Tuning the strain normal to the plane of Co2RhRu (P3m1) through the biaxial strain in the (0001) plane

The question was what biaxial strain in the (0001) plane brings the strain normal to the plane of Co2RhRu (P3m1) to -0.45 %, give or take 0.10 %. I searched for the answer with LDA in SIESTA. I can't choose the setting freely. The runs can be done at -1.5, -0.75, +0.75 and +1.5 % and at no other values.

Starting at +1.5 %, I got a value of -1.05 %. The value so far was too low. Since a crystal that is stretched in a plane usually gets thinner across it, I knew which side to go to, and the next run at -0.75 % gave 0.51 %. A straight line through the last two runs reaches the target at about +0.63 %. The nearest setting I could use was +0.75 %, and it gave -0.52 %. That falls within the tolerance, so I did not need further runs. It took three runs in all.